We want the elastic constant C44 of AlH3 (R-3c) to come to 64.96 GPa, within 0.70 GPa, and ask which pressure achieves this. The answer comes from PBEsol calculations in Quantum ESPRESSO 7.5. Only the settings 0, 1.5, 3, 4.5 and 6 GPa are open to calculation, and no values in between can be tried.

The search opens with a run at 0 GPa, which gives 57.14 GPa.
Starting at an end of the range gave a value that was too low. That leaves a single direction to search in, and the next choice is 3 GPa. It yields 65.26 GPa.
That is close enough to the target of 64.96 GPa, so we stop.
Between the runs, interpolation gives about 2.89 GPa as the setting for exactly 64.96 GPa.